Using PBE+D3(BJ) in VASP, we look through 14 crystals that contain antimony one by one for a mean nearest-neighbour distance of 3.03 Å, within 0.05 Å. We already have the mean atomic mass for all the candidates. It is given in the table below.

```
candidate      structure  mean atomic mass (u)
In3SbTe6             R3m                 123.2
Si3Sb2O9          P6_3/m                  33.7
Sb2Te3              R-3m                 125.3
NbSbSe4            P-6m2                  88.4
GaSbP2              P3m1                  63.4
In2BiSbTe6           R3m                 132.6
BaSb2               Pa-3                 127.0
VSbP2Cl2           P-6m2                  50.9
NbSbO4             P-6m2                  46.4
NbAlSb2Cl2          P2/m                  72.4
B2SbN3             P-6m2                  30.9
In2SbAs             P4mm                 106.6
Bi4Sb4Te6Se5S         Pm                 125.8
Bi3SbS4Br4            Pm                  99.7
```

Previous results for crystals that contain antimony point to a trend: a higher mean atomic mass mostly comes with a larger mean nearest-neighbour distance. The search follows this trend.

Starting with In2SbAs, the result is 2.87 Å.

The result is too low. Choosing a higher mean atomic mass, we take In3SbTe6, whose mean atomic mass is 123.2 u, and get 2.97 Å.

This is below the target, so we move to a crystal with a higher mean atomic mass, namely Bi4Sb4Te6Se5S (125.8 u), which gives 2.96 Å.

Contrary to the rule of thumb, Bi4Sb4Te6Se5S takes us further from the target. The mean atomic mass evidently does not decide everything, and we carry on. Since the value is too low, a crystal with a higher mean atomic mass comes next. That is In2BiSbTe6, at 132.6 u, and it yields 3.00 Å.

The result meets the target of 3.03 Å, so this is the crystal we wanted.